This section follows a search for the thickness of a film with (10-10) faces that gives Li2HfF6 (P-31m) an electron affinity of 0.87 eV, within 0.01 eV, the electron affinity being calculated with PBE in SIESTA. Before these calculations were made, the structures had been relaxed with a different method, PBEsol. Only the settings 4.3, 8.6, 12.9 and 17.2 Å are open to calculation, which means that the value in question has to be located within this fixed set.

At 8.6 Å, the starting point, the result is 0.95 eV. The result exceeds the target. With only one run it is not yet known which way the setting should change, so a second run follows at 12.9 Å, and it yields 1.00 eV.

Going the other way, since the last step led away from the target, we try 4.3 Å and obtain 0.87 eV. That is close enough to 0.87 eV, so no further run is needed.

All of these calculations are gathered in the table that follows, in the order in which they were performed.

| thickness (Å) | electron affinity (eV) |
|---|---|
| 8.6 | 0.95 |
| 12.9 | 1.00 |
| 4.3 | 0.87 |